The aim here is to find at which biaxial strain in the (001) plane the strain normal to the plane of CrFeCl4 (Cm) comes to −1.8 %, within 0.2 %. I answer this with rev-vdW-DF2 calculations in VASP. Calculations can be carried out only at the following settings: -2.4, -1.2, +1.2 and +2.4 %.

The initial calculation at +1.2 % resulted in −0.9 %.

Given that a crystal that is stretched in a plane usually gets thinner across it, and that the value so far was too high, the appropriate next setting was +2.4 %. At this setting I found −1.8 %.

This lies within the tolerance around the target of −1.8 %, so I ended the search after two runs.